For LuSc2AlO6 (P-6m2), we search for the strain along [0001] under uniaxial stress that gives a minimum direct gap of 4.054 eV, with a tolerance of 0.008 eV. The calculations use r2SCAN in GPAW. Before running these calculations, we relaxed all structures with PBEsol. You can pick from -3, -1.5, 0, +1.5 and +3 %, and no other settings are possible for the runs.

Starting at +1.5 %, we obtain 4.121 eV. We are above the target and do not yet know which way to go, so we also run at 0 %. That gives 4.171 eV.

A straight line through the last two runs reaches the target at about +3.5 %. The nearest setting available is +3 %, which gives 4.055 eV. This value is close enough to the target, and we stop after three runs.

For reference, here are all of the runs in the order they were carried out.

```
strain (%)  minimum direct gap (eV)
1.5                           4.121
0                             4.171
3                             4.055
```